Using PBEsol in GPAW 26.7.0, the biaxial strain in the (010) plane was adjusted from run to run to bring the band gap of Cs2HgCl4 (P2_1) to 3.007 eV, within 0.006 eV. The available settings are limited to -1.6, -0.8, 0, +0.8 and +1.6 %.

The first run, at 0 %, gives 2.995 eV. The value is below the target. With only one point the direction is unclear, so -0.8 % is tried next, giving 3.025 eV. Neither -0.8 % nor 0 % gives a result within the tolerance, although 3.007 eV lies between them. Of the two, 0 % is nearer, with 2.995 eV. A linear estimate between the two results puts the target at about -0.32 %.